Calculations with PBEsol in VASP 6.6.1 determine the strain along [0001] under uniaxial stress that brings the isotopically pure lattice thermal conductivity at 300 K of MgBe2N2 (P-3m1) to 43.7 W/(m K) within 0.3 W/(m K). The available settings are limited to -1, -0.5, 0, +0.5 and +1 %.

At −1 %: 45.0 W/(m K). The first run used the extreme setting, and its value was too high, so only settings on one side remain. Next is 0 %, giving 42.2 W/(m K). A straight line through the last two results points to about −0.54 %. The nearest setting, −0.5 %, gives 43.7 W/(m K). That matches 43.7 W/(m K) within tolerance, and the search stops here, after three runs.